### Ge4TeSeS2 (Pm): determination of the strain along [100] under uniaxial stress that yields a specified minimum direct gap

Calculations with LDA in SIESTA 5.4.2 were used to establish at which strain along [100] under uniaxial stress the minimum direct gap of Ge4TeSeS2 (Pm) comes to 0.64 eV, with a tolerance of 0.01 eV. All structures were relaxed beforehand with rev-vdW-DF2, and these geometries were kept for the present calculations. Runs can be carried out at -2, -1, 0, +1 and +2 % and at no other settings.

Starting at 0 % gave 0.70 eV. A value above the target was obtained, and one run alone gives no direction, so -2 % was tried next, with the result 0.64 eV. The target of 0.64 eV is thereby met within the tolerance, and the search was stopped.